Tuning the density of Co3Rh (P-6m2) by strain along [0001] under uniaxial stress

The density of Co3Rh (P-6m2) is to be brought to 9.69 g/cm³, within 0.01 g/cm³, by choosing the strain along [0001] under uniaxial stress. The calculations use UPET with PET-OMat-S. Calculations can be done at 0, +1.2, +2.4 and +3.6 % and at no other setting.

Starting at +2.4 %, the result is 9.66 g/cm³.

It is known that stretching a crystal usually lowers its density. With the current value too low, the search continues at +1.2 %, which yields 9.73 g/cm³. Since +1.2 % and +2.4 % are neighbours and their results bracket 9.69 g/cm³ without either falling within the tolerance, the search stops here. Of the two, +2.4 % is closer, at 9.66 g/cm³, and a straight line between them meets the target at about +1.9 %.